Which of 10 crystals that contain magnesium has a density of 4.47 g/cm³, within 0.06 g/cm³? We calculate the density one candidate at a time with PET-OMat-S in UPET. Below, each candidate comes with its known mean atomic mass.

| candidate | mean atomic mass (u) |
|---|---|
| Mg2Zn5CdS8 (R3m) | 47 |
| SrEuMg4Sb4 (P2/m) | 82 |
| Mg6InCd (P-6m2) | 47 |
| Mg2AgGe (F-43m) | 57 |
| MgCdSn2P4 (I-4) | 62 |
| Mg3ZnO4 (P4/mmm) | 25 |
| Mg3AsH3 (Pm-3m) | 22 |
| LuYMgOs (F-43m) | 120 |
| MgGeO3 (R-3) | 29 |
| Mg3MnO4 (C2/m) | 24 |

We choose candidates using a trend from earlier results for crystals that contain magnesium: where the mean atomic mass is higher, the density is mostly higher.

The first candidate is Mg6InCd, and its density comes out as 3.48 g/cm³. Since the value is too low, we try MgCdSn2P4, which has a higher mean atomic mass (62 u). It gives 4.00 g/cm³. Fitting a straight line to the last two results gives about 76 u for the mean atomic mass. The closest candidate left is SrEuMg4Sb4 (82 u), which yields 4.51 g/cm³. So this crystal is the one we look for, found after three runs.